A maximum lasting d-shell moment of 2.84 μB, within 0.09 μB, is the target for a search among 12 crystals of space group P-3m1. Each candidate is calculated in turn with PBEsol+DMFT in w2dynamics. All structures had previously been relaxed using PBEsol. The DMFT results are for the paramagnetic state at 600 K. Earlier calculations give the maximum instantaneous d-shell moment of every candidate, as listed in the following table.

| candidate | max. instantaneous moment of a d shell (μB) |
|---|---|
| Co3Pt2 | 1.8 |
| Mn2Fe3Co | 2.6 |
| Co3Ni2 | 1.6 |
| Ca2NiPtO6 | 1.2 |
| Mg2NbO3 | 1.5 |
| FeCoSi | 2.6 |
| CaMn2As2 | 3.2 |
| Fe2Si | 2.6 |
| FeNi4Pd | 2.5 |
| Co3Pd2 | 1.8 |
| CaMn2P2 | 2.5 |
| LaTiAl2O6 | 1.3 |

Earlier results for crystals of space group P-3m1 show that those with a larger maximum instantaneous d-shell moment mostly have a larger maximum lasting d-shell moment. For crystals of space group P-3m1, this is used to guide the choice.

The first candidate is FeNi4Pd, with a calculated maximum lasting d-shell moment of 2.11 μB. A larger maximum instantaneous d-shell moment is sought because the last value is too low. The candidate Mn2Fe3Co (2.6 μB) is taken and gives 1.82 μB. Contrary to the rule of thumb, the value for Mn2Fe3Co lies further from the target. The maximum instantaneous d-shell moment is therefore not the only factor, and the search goes on. As the last value lies below the target, CaMn2As2, with a larger maximum instantaneous d-shell moment of 3.2 μB, follows. It yields 2.89 μB. The crystal sought is thereby found, and no further candidates are examined.